**Finding a crystal with the required volume per atom among crystals of space group Fm-3m**

Find which of 10 crystals of space group Fm-3m has a volume per atom within 1.0 Å³ of 42.6 Å³. Each candidate is calculated in turn, using revTPSS in VASP.

Each candidate's mean atomic mass is already available and is listed here.

| candidate | mean atomic mass (u) |
|---|---|
| Ca3In | 58.76 |
| Li2NbBiO6 | 41.18 |
| Ba2ZrSnO6 | 58.06 |
| Sr2ZnTeO6 | 46.42 |
| Li3Pb | 57.00 |
| Na2TaNbO6 | 41.58 |
| Cs2PtI6 | 135.81 |
| Ba2TiTaO6 | 59.95 |
| Sr2NbAlO6 | 39.11 |
| K3SbBr6 | 71.85 |

In earlier results for crystals of space group Fm-3m, the mean atomic mass and volume per atom mostly rise together, a higher mean atomic mass going with a larger volume per atom. This shapes the choice.

First, Li3Pb: 18.6 Å³. Too low, so Cs2PtI6 is tried next, with its higher mean atomic mass of 135.81 u. Result: 43.1 Å³. The result agrees with the target of 42.6 Å³ within the tolerance, so this is the crystal sought.